One at a time, 9 crystals of space group Amm2 that contain boron are calculated with SevenNet-0 in SevenNet until one gives a bulk modulus of 221.02 GPa within 6.00 GPa.

From earlier calculations, the formation energy of every candidate is already known and is given in the following table.

<table>
<tr><th>candidate</th><th>formation energy (eV/atom)</th></tr>
<tr><td>La2BC3</td><td>-0.1571</td></tr>
<tr><td>Al2GaBSb3N</td><td>-0.0376</td></tr>
<tr><td>VMnAlB2</td><td>-0.6076</td></tr>
<tr><td>Hf3CoRu2B3</td><td>-0.7240</td></tr>
<tr><td>MnFe2Ni3B6</td><td>-0.3145</td></tr>
<tr><td>FeCoB2</td><td>-0.4139</td></tr>
<tr><td>Hf3Co2RuB3</td><td>-0.7034</td></tr>
<tr><td>MnFeB2</td><td>-0.4177</td></tr>
<tr><td>Al2GaBAs3N</td><td>-0.2921</td></tr>
</table>

Within crystals of space group Amm2 that contain boron, previous results link a higher formation energy mostly to a lower bulk modulus. The next candidate is chosen with this in mind. First in line is VMnAlB2, with a bulk modulus of 212.78 GPa. Since the value is too low, Hf3Co2RuB3 is tried next, having a lower formation energy of -0.7034 eV/atom. It yields 210.92 GPa. This departure for Hf3Co2RuB3 shows that formation energy does not fully determine the outcome. We continue with the remaining candidates. A lower formation energy is needed, and Hf3CoRu2B3 (-0.7240 eV/atom) is calculated next, returning 219.06 GPa. With this, the crystal sought is found after three runs.